### A screen of films with (010) faces that contain phosphorus for a chosen electron affinity

The aim is to find, among 14 films with (010) faces that contain phosphorus, a crystal with an electron affinity of 3.85 eV, accepted within 0.08 eV. Each candidate is calculated separately with HSE06@PBE, using GPAW 26.7.0. Before these calculations, the structures had been relaxed with a different method, r2SCAN.

Earlier calculations provide the band gap for every candidate, as shown in the following table.

\begin{tabular}{lrrr}
\hline
candidate & crystal structure & film & band gap (eV) \\
\hline
Al4AsP3(010) & Cm & 9.8 Å & 1.69 \\
Al2GaInSb2P2(010) & Cm & 4.1 Å & 2.27 \\
B4PN3(010) & Cm & 6.8 Å & 2.37 \\
AlB3P2N2(010) & Cm & 4.6 Å & 1.31 \\
Al3Ga2P5(010) & Cm & 3.9 Å & 2.93 \\
AlGa3As3P(010) & Cm & 7.9 Å & 1.75 \\
Al5SbAs3P(010) & Cm & 8.1 Å & 1.82 \\
GaIn2P3(010) & Imm2 & 18.2 Å & 1.69 \\
HgP4(010) & P2\_1/c & 13.0 Å & 1.03 \\
GaIn3P4(010) & Cm & 4.1 Å & 2.67 \\
SrCaZn4P4(010) & C2/m & 4.0 Å & 2.34 \\
In3AsP2(010) & Imm2 & 6.3 Å & 1.04 \\
Na3PN2O6(010) & Imm2 & 5.2 Å & 4.37 \\
Al3AsPN(010) & Imm2 & 7.4 Å & 1.52 \\
\hline
\end{tabular}

Among films with (010) faces that contain phosphorus, a larger band gap has mostly gone with a smaller electron affinity in earlier results. This trend guides the choice of candidates. Starting with GaIn3P4(010), the calculated electron affinity is 3.38 eV. To bring the value up, the next candidate should have a smaller band gap. The choice is Al2GaInSb2P2(010), at 2.27 eV, which gives 3.39 eV. Since the value is too low, a candidate with a smaller band gap is chosen next. This is Al4AsP3(010), whose band gap is 1.69 eV, and its result is 4.34 eV. The last two results, joined by a straight line, meet the target at a band gap of about 1.99 eV. Of the remaining crystals, Al5SbAs3P(010) (1.82 eV) is closest. It gives 3.89 eV. This time the calculation gives 3.89 eV for Al5SbAs3P(010), which meets the target, so the search stops here.